## Which strain along [100] under uniaxial stress gives Ta5NbN6 (Cm) the density we want

Take Ta5NbN6 (Cm). Which strain along [100] under uniaxial stress gives it a density of 12.856 g/cm³, to within 0.009 g/cm³? We'll find out by running PET-MAD-S 1.6 in UPET 0.3.1. Runs are possible at 0, +1, +2 and +3 %. That's the full list.

Start with +2 %. It comes out at 12.918 g/cm³. The last value was too high. We know stretching a crystal usually lowers its density. That tells us the side to search. +3 % is next, and it gives 12.857 g/cm³. Close enough to 12.856 g/cm³. We can stop.